Which of 14 films with (100) faces has an ionisation energy of 5.743 eV, within 0.090 eV? We calculate the ionisation energy for one candidate at a time. Each run uses LDA in CP2K. The crystal structures were relaxed beforehand with PBEsol. The band gap of each candidate was calculated earlier. The next table gives these values.

```
candidate        crystal structure                     film  band gap (eV)
Al2GaAs3(100)                I-4m2                    4.0 Å            1.8
Pb5Te2Se3(100)                C2/m                   19.1 Å            0.6
MgGeO3(100)                   C2/m                   16.0 Å            1.8
SiGeN2O(100)                  P2_1                    9.6 Å            2.9
Ga3InO6(100)                     –  12 Å, In at the surface            2.0
Al4InAs2P3(100)               Imm2                    6.0 Å            0.2
AlIn2As3(100)                 Imm2                    4.2 Å            1.6
Zr3Se2O4(100)                    –   8 Å, Se at the surface            0.5
GaIn3Te4(100)                I-42m                    8.3 Å            0.4
AlGa2SbAs2(100)             Pmn2_1                    4.1 Å            1.4
Ag2GeS3(100)                Cmc2_1                   11.7 Å            1.0
TiGeO4(100)                   Cmmm                   12.8 Å            1.4
ZrO2(100)                 P4_2/nmc                    9.0 Å            3.0
GaIn2As3(100)                I-4m2                    6.3 Å            0.2
```

The choice is guided by earlier results for films with (100) faces. In those, the band gap and the ionisation energy mostly increase together. A larger band gap therefore points to a higher ionisation energy. The first candidate is GaIn2As3(100). Its ionisation energy comes out as 4.945 eV. The last result is too low. We therefore try Ag2GeS3(100), whose band gap of 1.0 eV is larger. This gives 5.748 eV. The value agrees with 5.743 eV within the tolerance. So this crystal is the one we wanted.